Finding a target band gap among crystals that contain fluorine

Goal: among 10 crystals that contain fluorine, one with a band gap of 6.30 eV, within 0.20 eV. I run PBEsol in FLEUR on the candidates one after the other. Known beforehand for all candidates: the mean atomic mass, as follows.

```
candidate   structure  mean atomic mass (u)
MgF2         fluorite                 20.77
In2Pb3O5F2     I4/mmm                 80.77
PbBrF          P4/nmm                102.03
Cs3RbF4         Pm-3m                 70.02
BaCa2F6         P-3m1                 36.83
Ag2SiF6         Fm-3m                 39.76
InF3             R-3c                 42.95
K4HF3          P4/mmm                 26.80
NaAgF2           R-3m                 42.21
YF3         ReO3 type                 36.48
```

Earlier results for crystals that contain fluorine show that those with a higher mean atomic mass mostly have a smaller band gap. I use this to choose the next candidate.

The first candidate is NaAgF2, and its band gap comes out as 1.29 eV.

The result is below the target, so I picked MgF2, with a lower mean atomic mass of 20.77 u. Result: 6.23 eV.

This is within tolerance, so the search ends here after two runs.